**Search over share of Ru replaced by Ir for a wanted volume per atom in Ru (hcp)**

Which share of Ru replaced by Ir brings the volume per atom of Ru (hcp) to 14.039 Å³ within 0.040 Å³? PET-OMAD-S runs in UPET 0.3.1 decide it. Only 0, 25, 50, 75 and 100 % are available as settings.

Run 1, at 75 %, gives 13.838 Å³. The value is below target. One run does not show which way to go, so 100 % is tried next, giving 14.039 Å³. That meets the target of 14.039 Å³ within tolerance after two runs. Search complete.